Search over pressure for a given volume per atom of Al2BN3 (P3m1)

This part of the data set records a search for the pressure that brings the volume per atom of Al2BN3 (P3m1) to 8.82 Å³, to within 0.01 Å³, using calculations with PBEsol in GPAW. Calculations in this data set can be run only at 0, 2, 4, 6 and 8 GPa, and no intermediate settings are available.

The search begins at 0 GPa, where the result is 9.04 Å³.

The value so far was too high, and since pressure lowers the volume per atom, the search moved to 2 GPa, which gave 8.96 Å³.

From a straight line through the previous two points, the target should lie at about 5.5 GPa. The run at 6 GPa, the closest setting available, returns 8.82 Å³.

The value of 8.82 Å³ obtained at 6 GPa meets the target, so the search stops here after three runs.